The question was at which share of Ca replaced by Ba CaF2 (fluorite) would have a maximum gap near the Fermi level of 8.027 eV, to within 0.040 eV. Calculations with r2SCAN in the unnamed code were used to answer it. For this question, the available settings were 0, 6.25, 12.5 and 25 %, and each run used one of these values.

At 25 %, the first calculation gave 7.178 eV. The value from the first run was too low, and that run had been made at one end of the range of settings. This left only settings on one side, and of these 12.5 % was run next, giving 7.658 eV. The last two runs, joined by a straight line, pointed to about 2.9 %. Since the nearest available setting was 0 %, the run was made there. It gave 8.032 eV. Since this lay within the tolerance, no further runs were needed, and three runs had been made in total.